The volume per atom of MgTiO3 (P4mm) as a function of pressure

At which pressure does the volume per atom of MgTiO3 (P4mm) come to 12.360 Å³, within 0.060 Å³? I answered this with r2SCAN calculations in VASP. The settings are limited to 0, 2.5, 5 and 10 GPa, so any run has to use one of them.

My first run was at 5 GPa. It gave 11.648 Å³.

The current value is too low. Pressure lowers the volume per atom, so I chose 0 GPa as the next setting. It gave 12.390 Å³. Since this lies within the tolerance, no further runs were needed. The search took two runs in total.